The aim was to find, among 15 crystals of space group P6_3/mmc, a crystal whose density is 6.1 g/cm³ to within 0.3 g/cm³. Each candidate was calculated separately using SevenNet-0 in SevenNet 0.13.0.

The candidates and their known mean atomic masses are as follows.

\begin{tabular}{lr}
\hline
candidate & mean atomic mass (u) \\
\hline
Mn3Ga & 58.63 \\
Hf6In5 & 149.55 \\
Pt2Si3 & 94.88 \\
NiPd3 & 94.49 \\
ZnAl3 & 36.58 \\
TaRu3 & 121.04 \\
LaCrO3 & 47.78 \\
Mn3Al & 47.95 \\
RbF & 52.23 \\
BaZrTe3 & 122.27 \\
Ti2GaFe3 & 55.50 \\
Zn2In2O5 & 48.93 \\
CaAuAs & 103.99 \\
LiCuS & 34.18 \\
Pt2Sb3 & 151.09 \\
\hline
\end{tabular}

As a guide, earlier results for crystals of space group P6_3/mmc suggest that a higher mean atomic mass usually goes with a higher density, and candidates are chosen on that basis.

The calculation for ZnAl3, the first candidate, gives 3.7 g/cm³. The value is too low. Moving to a higher mean atomic mass, the next candidate was Mn3Ga, with 58.63 u, and it gave 8.1 g/cm³. Draw a straight line through the last two points. It reaches the target at a mean atomic mass of roughly 48.61 u. Zn2In2O5, at 48.93 u, is the closest match left. It gives 6.0 g/cm³. This crystal is therefore the one that was sought.